The aim is to find the biaxial strain in the (11-20) plane at which the density of CoCuSn2 (P-3m1) reaches 8.61 g/cm³, within 0.01 g/cm³, using r2SCAN calculations in VASP. For now, the runs are limited to the settings -1.5, -1, -0.5 and 0 %.

At 0 %, the first result is 8.49 g/cm³. At present the value is too low. Physics tells us that stretching a crystal usually lowers its density, so -1 % comes next. Its result is 8.57 g/cm³. Using a straight line through the two latest results gives about -1.50 %, and the run at -1.5 %, the nearest setting, gives 8.61 g/cm³. The search is complete after three runs, since the value meets the tolerance.

Listed here, in the order they were made, are all the runs covered in this report.

| strain (%) | density (g/cm³) |
|---|---|
| 0 | 8.49 |
| -1 | 8.57 |
| -1.5 | 8.61 |